At which share of Ga replaced by Al does the lattice parameter a of Ga2Au (antifluorite) come to 6.21 Å, within 0.01 Å? Calculations with PBE in the unnamed code answer this. At present, the runs are limited to 0, 25, 62.5, 87.5 and 100 %.

At 100 %, the starting run gives 6.06 Å. Starting from an end of the range produced a value that was too low, so all remaining candidates lie on one side. Next in line is 62.5 %, with a result of 6.09 Å.

The change went the right way and fell short, so the search continues to 25 %, where the result is 6.17 Å. Following a straight line through the last two points, the target should be reached near 6 %. At 0 %, the closest available setting, the result is 6.21 Å. That result is close enough to 6.21 Å, and the search stops after four runs.